Using the unnamed code and r2SCAN+D3(BJ), the mean nearest-neighbour distance of 12 crystals that contain nitrogen is calculated one candidate at a time until a value of 1.1881 Å within 0.0400 Å is found.

Known values of mean atomic mass for all candidates are given in the following table.

| candidate | mean atomic mass (u) |
|---|---|
| Hf3CN2 (P-3m1) | 96 |
| YGa4N5 (C2/m) | 44 |
| CuH12C4N20F2 (P4nc) | 11 |
| Al5AsP3N (Imm2) | 32 |
| TiNb4N5 (I4/mmm) | 49 |
| Ag2C2SN2O (Pm) | 39 |
| H3C8NOF2 (P2_1/c) | 11 |
| Sc2GaN3 (Immm) | 34 |
| NbN (NiAs type) | 53 |
| GaB3AsN3 (Pmm2) | 27 |
| MoN (WC type) | 55 |
| AgCNO (P2_1/m) | 37 |

For crystals that contain nitrogen, earlier results indicate that the mean nearest-neighbour distance is mostly larger where the mean atomic mass is higher. Candidates are chosen accordingly.

The first candidate is AgCNO, with a calculated mean nearest-neighbour distance of 1.4216 Å. With the result too high, GaB3AsN3 is calculated next, as its mean atomic mass of 27 u is lower. The value obtained is 1.5575 Å. The result for GaB3AsN3 moved away from the target, against the rule of thumb, so the mean atomic mass is not all that counts. The search is continued. A lower mean atomic mass is sought because the last value is too high. The candidate CuH12C4N20F2 (11 u) is taken and gives 1.2064 Å. The crystal sought is thereby found, and no further candidates are examined.